Finding the biaxial strain in the (100) plane for a target mean nearest-neighbour distance in FeB4 (Pnnm)

The workflow varies the biaxial strain in the (100) plane for FeB4 (Pnnm). It stops when the calculated mean nearest-neighbour distance is within 0.001 Å of 1.746 Å. All runs use PBEsol in GPAW. Only the settings -2.4, -1.6, -0.8 and 0 % are available for runs.

The search starts at -0.8 %. The result is 1.754 Å. The value so far is too high. Since stretching a crystal usually moves its atoms apart, the next setting is taken from the side this points to. That setting is -2.4 %. It gives 1.742 Å. The last two results define a straight line. This line meets the target at about -1.87 %. The next run uses the nearest setting, -1.6 %, and gives 1.748 Å. The target of 1.746 Å lies between the results for -2.4 % and -1.6 %. These two settings are neighbours in the available range. Neither result is within the tolerance. The closest is -1.6 %, with 1.748 Å. A straight line between the two results reaches the target at about -1.87 %.

Each run of the workflow has one row in the table below. The rows keep the order of the runs.

```
strain (%),mean nearest-neighbour distance (Å)
-0.8,1.754
-2.4,1.742
-1.6,1.748
```